The search covers 12 crystals of space group P-3m1 that contain carbon. Target: a formation energy of -0.1233 eV/atom, within 0.0200 eV/atom. Each candidate is calculated in turn, with PBE in the unnamed plane-wave code. Earlier calculations give the mean nearest-neighbour distance of each candidate:

| candidate | mean nearest-neighbour distance (Å) |
|---|---|
| Ti3Al2W3C4 | 2.2315 |
| HfMoC2 | 2.2660 |
| HfMoCN | 2.2409 |
| Na2PtC2 | 1.9812 |
| Ti4Al2CN | 2.2840 |
| HfNbAlC | 2.3931 |
| LiCuB2C2 | 1.8567 |
| HfVWC3 | 2.1749 |
| Hf3Al2W3C4 | 2.2952 |
| LiAuB2C2 | 1.8889 |
| K2PtC2 | 2.1267 |
| Zr3Al2W3C4 | 2.3026 |

Among crystals of space group P-3m1 that contain carbon, a larger mean nearest-neighbour distance mostly goes with a lower formation energy. Earlier results show this. The choice of candidate follows it.

1. The first candidate is K2PtC2. Its formation energy comes out at -0.1575 eV/atom.
2. That is too low. The next candidate has a smaller mean nearest-neighbour distance: Na2PtC2, at 1.9812 Å. It gives -0.1176 eV/atom.

This is the crystal sought. The search ends.